Tuning the volume per atom of BaCl2 (fluorite) by strain along [001] under uniaxial stress

At which strain along [001] under uniaxial stress does the volume per atom of BaCl2 (fluorite) reach 33.245 Å³, within 0.020 Å³? This was determined by PBE calculations in VASP. The setting may take the values -1.5, -0.75, 0, +0.75 and +1.5 % and no others.

At 0 %, the initial calculation yields 33.379 Å³. So far the value is too high. It is known that stretching a crystal usually gives it more volume. The search therefore continues with -0.75 %, and the result is 33.259 Å³. As this lies within the tolerance around the target value, 33.245 Å³, the search stops here after two runs.